This search covers 10 films with (0001) faces. The goal is an ionisation energy of 3.0 eV, within 0.2 eV. Candidates are calculated one at a time with PBE in GPAW. For each candidate, the mean nearest-neighbour distance is already known from previous calculations. The table collects them.

| candidate | crystal structure | film | mean nearest-neighbour distance (Å) |
|---|---|---|---|
| K3P(0001) | P6_3/mmc | 10.1 Å | 3.360 |
| Na3P(0001) | P6_3/mmc | 8.8 Å | 2.908 |
| Y2O3(0001) | P-3m1 | 17.7 Å | 2.278 |
| Li3Bi(0001) | P6_3/mmc | 17.0 Å | 2.748 |
| In2O3(0001) | R-3c | 4.9 Å | 2.047 |
| Si2SeO3(0001) | – | 7 Å, Se at the surface | 1.711 |
| ZnSnO3(0001) | R-3 | 9.5 Å | 1.998 |
| Sn3N4(0001) | P6_3/m | 6.9 Å | 2.011 |
| Ge5S4O6(0001) | – | 10 Å, S at the surface | 1.892 |
| LuF3(0001) | P-3c1 | 3.4 Å | 2.260 |

Among films with (0001) faces, a larger mean nearest-neighbour distance mostly goes with a lower ionisation energy. This is known from earlier results. It guides the choice of candidates.

First comes Ge5S4O6(0001). The calculated ionisation energy is 5.4 eV. The last result is too high. We therefore try Y2O3(0001), whose mean nearest-neighbour distance of 2.278 Å is larger. This gives 6.3 eV. Here the rule of thumb does not hold. The result for Y2O3(0001) went the wrong way. The mean nearest-neighbour distance is not the only thing that counts. We try further candidates. We are above the target. Next is Na3P(0001), with a larger mean nearest-neighbour distance of 2.908 Å. Its result is 2.7 eV. A linear estimate from the last two results points to a mean nearest-neighbour distance near 2.856 Å. The closest remaining candidate is Li3Bi(0001) (2.748 Å). The result is 3.0 eV. The value agrees with 3.0 eV within the tolerance. So this crystal is the one we wanted.